**Pressure as a control on the lattice parameter c of NbN (WC type)**

Using PBEsol in VASP, we look for the pressure that brings the lattice parameter c of NbN (WC type) to 2.8455 Å, allowing a tolerance of 0.0010 Å. It should be kept in mind that the calculations were restricted to 0, 4, 8 and 12 GPa.

The search opens with a run at 0 GPa, which gives 2.8553 Å.

The current value is too high, and the physics offers a clear guide here: pressure usually shortens the lattice parameters. Following this, the search turns to 4 GPa, where the value is 2.8459 Å.

With the result now inside the tolerance, the search ends. It required two runs in all.